The question is which of 13 crystals that contain selenium has a Debye temperature of 144.78 K, within 10.00 K. We calculate the Debye temperature with PET-OMat-S in UPET, one candidate at a time.

To guide the choice, the table gives the mean atomic mass of every candidate, which we already have.

```
candidate           mean atomic mass (u)
Pb5TeSe4 (R-3m)                      148
Zn2HgSe2S (I-4m2)                     87
Ru2TeSe3 (P2_1)                       94
ZnCd3Te3Se (R3m)                     108
V2PSe (P-6m2)                         53
Mg3HgSe2S2 (Cm)                       62
LiAgSe (P2_1)                         65
ZnCd3Te2Se2 (Cm)                     102
La4Se3S (Pm-3m)                      103
Cd3Hg3Te5Se (P3m1)                   138
ZnCuAgSnSe4 (C2)                      84
PbSe (rock salt)                     143
GaCuSiSe4 (Ama2)                      68
```

Earlier results for crystals that contain selenium show that those with a higher mean atomic mass mostly have a lower Debye temperature. We use this to guide the choice of candidates.

1. The first candidate is La4Se3S, and its Debye temperature comes out as 224.32 K.
2. The target lies lower, so we went to a crystal with a higher mean atomic mass: Cd3Hg3Te5Se, at 138 u, which gives 144.51 K.

That matches the target of 144.78 K within the tolerance, and the search ends after two runs.